Out of 10 crystals of space group P3m1, we want one whose band gap comes to 0.8 eV, with a tolerance of 0.1 eV. The band gap is computed with G0W0@PBE in VASP 6.6.1, one candidate after another. Before running these calculations, we relaxed all structures with PBEsol.

Each candidate comes with a known mean atomic mass, listed below.

| candidate | mean atomic mass (u) |
|---|---|
| YAl2GaN4 | 34 |
| Ga2InP3 | 58 |
| MgCdSe2 | 74 |
| Zn4TeSe3 | 78 |
| Zn3BeS4 | 42 |
| MgCdHgSe3 | 96 |
| Zn3SeS2 | 57 |
| AlGaInAs3 | 73 |
| Zn4SeS3 | 55 |
| Al5InAs6 | 58 |

We can use a trend from earlier results here. For crystals of space group P3m1, those with a higher mean atomic mass mostly have a smaller band gap. The search begins with Zn3BeS4. Its band gap is 3.9 eV. The value is above the target, so we go to a higher mean atomic mass. Zn4TeSe3, with 78 u, gives 1.4 eV. To bring the result down, we choose MgCdHgSe3, whose mean atomic mass of 96 u is higher. Its result is 0.8 eV. Its value is close enough to 0.8 eV, which makes it the crystal we wanted. The search took three runs.